# Search over share of Se replaced by Te for the target lattice parameter a of Sb2Se3 (single layer)

Target: a lattice parameter a of 4.205 Å for Sb2Se3 (single layer), tolerance 0.007 Å. Variable: share of Se replaced by Te. Calculations: PET-OMat-S+D3(BJ) in UPET 0.3.1. Runs are available only at the following settings: 0, 33.3, 66.7, 83.3 and 100 %.

Starting at 100 %, the calculation gives 4.238 Å. The first run used an end setting of the range and the result was too high. Only settings on one side remain. The next run uses 66.7 %, which gives 4.188 Å. By a linear estimate, the target lies at about 78 %. Running at the nearest available setting, 83.3 %, gives 4.206 Å. The result meets the target of 4.205 Å within tolerance. The search ends after three runs.